# Maximum zone-centre phonon frequency without LO shift across crystals that contain beryllium: searching for a target value

We have 9 crystals that contain beryllium and want the one whose maximum zone-centre phonon frequency without LO shift is 733.2 cm⁻¹, give or take 10.0 cm⁻¹. Each candidate is calculated separately with PBE in the unnamed code. The mean nearest-neighbour distance of every candidate is available from previous calculations, listed below.

```
candidate,structure,mean nearest-neighbour distance (Å)
MgBe3O4,P3m1,1.665
BeHgS2,P4/mmm,2.570
BeCd2Se2S,I-4m2,2.432
HfBeSi,P6_3/mmc,2.356
Be3HgTe2S2,R3m,2.326
Be3Cd3Se5S,P3m1,2.345
Be3HgSeS3,P3m1,2.180
Be3CoO4,I-42m,1.707
La2BeSb2Te,P-6m2,2.767
```

Earlier results for crystals that contain beryllium show that those with a larger mean nearest-neighbour distance mostly have a lower maximum zone-centre phonon frequency without LO shift. That is a useful guide when choosing the next candidate.

I started with BeCd2Se2S, which gives 471.5 cm⁻¹.

We are below the target, so I chose Be3CoO4, which has a smaller mean nearest-neighbour distance (1.707 Å). The calculation gives 741.2 cm⁻¹.

So this crystal is the one, found after two runs.